Question: which of 12 films that contain mercury has a work function of 3.20 eV, within 0.07 eV? The work function is calculated with PBE in VASP, one candidate at a time. Each candidate's mean nearest-neighbour distance, as found in earlier calculations, is given in the table.

| candidate | crystal structure | film | mean nearest-neighbour distance (Å) |
|---|---|---|---|
| LaHg(110) | CsCl type | 8.3 Å | 3.3150 |
| Ni2HgSi(110) | P4/mmm | 8.1 Å | 2.4352 |
| InHg3(100) | Pmmn | 5.7 Å | 3.2587 |
| ZnHgPd2(101) | – | 9 Å, Hg at the surface | 2.6463 |
| Zr4CuHg(101) | P4/mmm | 9.3 Å | 2.9318 |
| HgSnPN(11-20) | P3m1 | 5.9 Å | 2.1822 |
| HgPtPb4(100) | I422 | 11.3 Å | 2.9465 |
| Hg3TeSe2(010) | Imm2 | 20.4 Å | 2.7083 |
| HgSb4(001) | P2_1/c | 19.1 Å | 2.8432 |
| MgHg2(110) | I4/mmm | 11.1 Å | 2.9765 |
| NaHg(001) | Cmcm | 5.3 Å | 3.1576 |
| Na3Ag2Hg4(10-10) | – | 14 Å, Ag at the surface | 3.0092 |

Earlier results for films that contain mercury show that those with a larger mean nearest-neighbour distance mostly have a smaller work function. This guides the choice. MgHg2(110) is calculated first and gives 4.00 eV. To lower the result, the next crystal has a larger mean nearest-neighbour distance: InHg3(100), 3.2587 Å, giving 3.90 eV. Too high, so next a crystal with a larger mean nearest-neighbour distance: LaHg(110), at 3.3150 Å. It gives 3.17 eV. That is the crystal we were looking for, found after three runs.